The aim is a Fermi velocity of 1.94 ×10⁵ m/s for TiMoN2 (P-6m2), with a tolerance of 0.01 ×10⁵ m/s. The required biaxial strain in the (0001) plane is located by a series of PBE calculations in Quantum ESPRESSO 7.5. The settings considered here are restricted to -0.8, 0, +0.8 and +1.6 %.

The search is begun at -0.8 %, where 2.08 ×10⁵ m/s is found. Since the result at the outermost setting already exceeded the target, only settings on one side were left. The calculation was then repeated with +0.8 %, which gave 1.99 ×10⁵ m/s. A linear estimate from the last two runs places the target near +1.69 %. The closest setting available is +1.6 %, and it yields 1.94 ×10⁵ m/s. With this value, the target of 1.94 ×10⁵ m/s is met within the tolerance, so the search was ended after three runs.